## Tuning the volume per atom of BaTiO3 (cubic perovskite) through the biaxial strain in the (110) plane

Aim: find the biaxial strain in the (110) plane at which BaTiO3 (cubic perovskite) has a volume per atom of 12.973 Å³, within 0.020 Å³, using PET-OMat-S in UPET. We can run at -0.75, 0, +0.75 and +1.5 % only.

At 0 %, the first run gives 13.123 Å³. The value so far is too high. Since stretching a crystal usually gives it more volume, the next run uses -0.75 %, which gives 12.983 Å³. That is close enough to the target of 12.973 Å³, and the search stops after two runs.